Which of 8 crystals that contain indium had a lattice thermal conductivity at 300 K of 35.29 W/(m K), to within 2.00 W/(m K), was determined by calculating one candidate at a time with PBEsol in the unnamed plane-wave code.

Values of the transverse speed of sound, taken from earlier calculations, were available for all candidates and are listed below.

| candidate | structure | transverse speed of sound (km/s) |
|---|---|---|
| Ga3In2Sb5 | R3m | 2.10 |
| ScIn5N6 | P3m1 | 2.86 |
| InTlTe2 | I4/mcm | 1.43 |
| In6Sb2AsP3 | P3m1 | 2.14 |
| AlGa2In2Sb5 | I-4m2 | 2.17 |
| Ga3In2N5 | I-4m2 | 3.46 |
| In2AsP | I-42d | 2.37 |
| AlGaInP3 | Imm2 | 3.30 |

The choice of candidates followed earlier results for crystals that contain indium, in which a higher transverse speed of sound mostly came with a higher lattice thermal conductivity at 300 K.

First, AlGa2In2Sb5 was calculated, giving 10.84 W/(m K).

A result that low called for a higher transverse speed of sound. The next candidate, ScIn5N6, with a transverse speed of sound of 2.86 km/s, gave 59.29 W/(m K).

The linear estimate from the last two results pointed to a transverse speed of sound of about 2.52 km/s, and In2AsP, whose transverse speed of sound was 2.37 km/s, came closest of the remaining crystals. It gave 34.12 W/(m K).

This was the crystal that had been looked for, and the search ended.